To find the strain along [010] under uniaxial stress giving TaNbO5 (C2/m) a band gap of 2.488 eV (tolerance 0.020 eV), a series of r2SCAN calculations was run in VASP. Calculations are available only at the following settings: -3.6, -2.4, -1.2 and 0 %.

The search starts at 0 %, with a result of 2.277 eV. Starting from an end setting gave a result that is too low. The search therefore proceeds in the one direction left open, to −2.4 %, where the result is 2.622 eV. A straight line through the last two runs reaches the target at about −1.5 %. The nearest available setting is −1.2 %, which gives 2.497 eV. This meets the target of 2.488 eV within the tolerance, and the search stops here.